We want a crystal among 12 crystals that contain oxygen whose Young's modulus is 135 GPa to within 4 GPa. Each candidate is calculated separately with MACE-MPA-0 in MACE 0.3.16. Earlier calculations give the formation energy of each candidate:

```
candidate  structure  formation energy (eV/atom)
Ga3InO6           R3                       -1.90
ZnCuRh4O8      F-43m                       -0.94
ScInSi2O7       C2/c                       -2.87
Hf2NbO6        P-3m1                       -3.27
TaNbRu2O8       Immm                       -1.98
NbO2        fluorite                       -2.42
HfTi2NbO8       Pmmm                       -3.14
ZnGeSnO4        Pmma                       -1.45
ZrNbO4        Pmc2_1                       -2.99
Ca2CuAsO4     P4/mmm                       -1.86
GaIn2BiO6         R3                       -1.66
YSbO4       I4_1/amd                       -2.40
```

Earlier calculations on crystals that contain oxygen show formation energies and Young's moduli mostly moving in opposite directions: a higher formation energy tends to come with a lower Young's modulus. The search relies on this.

1. Hf2NbO6 is calculated first and gives 270 GPa.
2. The last result is above the target, so ZnGeSnO4 follows, whose formation energy of -1.45 eV/atom is higher. It yields 119 GPa.
3. By a linear estimate, the target corresponds to a formation energy of about -1.64 eV/atom. The next candidate is GaIn2BiO6, nearest at -1.66 eV/atom, which gives 137 GPa.

This crystal is the match, and the search concludes.